Among 8 crystals that contain nitrogen, we look for one with a minimum direct gap of 3.362 eV, to within 0.100 eV. Candidates are calculated one after another with LDA in FLEUR. The crystal structures had been relaxed with PBEsol beforehand.

The following table lists the mean atomic mass of the candidates, which is known beforehand.

\begin{tabular}{lrr}
\hline
candidate & structure & mean atomic mass (u) \\
\hline
B3P2N & Imm2 & 18 \\
ScAl2InN4 & I-4 & 34 \\
YAl2GaN4 & Cm & 34 \\
Al2GaN3 & I4/mmm & 28 \\
YSc2In2N5 & Imm2 & 48 \\
GaN & zinc blende & 42 \\
AlBN2 & R3m & 16 \\
Si5PbN8 & F-43m & 33 \\
\hline
\end{tabular}

Within crystals that contain nitrogen, earlier results show that candidates with a higher mean atomic mass mostly have a smaller minimum direct gap. The next candidate is chosen accordingly.

We start with GaN. The result is 1.777 eV. Too low, so a lower mean atomic mass is chosen: Al2GaN3, at 28 u. Result: 3.355 eV. This crystal meets the target 3.362 eV within the tolerance, so it is the one sought. The search ends after two runs.